**How I picked one of the films that contain phosphorus for its ionisation energy**

Here the goal is an ionisation energy of 7.3 eV, to within 0.1 eV, among 10 films that contain phosphorus. I did the calculations one by one with PBE+D3 in SIESTA 5.4.2. All geometries had been relaxed with PBEsol before I ran these calculations. The table below lists the band gap of every candidate, as known from earlier calculations.

```
candidate	crystal structure	film	band gap (eV)
Al2Ga2InP5(100)	Imm2	7.8 Å	1.11
AlGa2AsP2(11-20)	P3m1	7.8 Å	1.19
Ga2InSb2P(010)	Imm2	8.6 Å	0.20
Ga5InP6(010)	Cm	17.5 Å	1.03
Al3AsP2(11-20)	P3m1	7.8 Å	1.25
Al3Ga2As3P2(100)	Imm2	4.0 Å	1.86
GaIn3P4(11-20)	R3m	8.2 Å	1.38
In5Sb2P3(100)	I-4m2	4.3 Å	1.12
LuPO4(110)	I4_1/amd	9.6 Å	4.72
GaIn2As2P(010)	Imm2	6.2 Å	0.16
```

Among films that contain phosphorus, a larger band gap has mostly gone with a higher ionisation energy in earlier results. I relied on that when picking candidates. I began with Al3Ga2As3P2(100). Its ionisation energy comes out at 5.3 eV. That is too low. The next candidate has a larger band gap. It is LuPO4(110), at 4.72 eV, and it gives 7.3 eV. So this is the crystal I was looking for.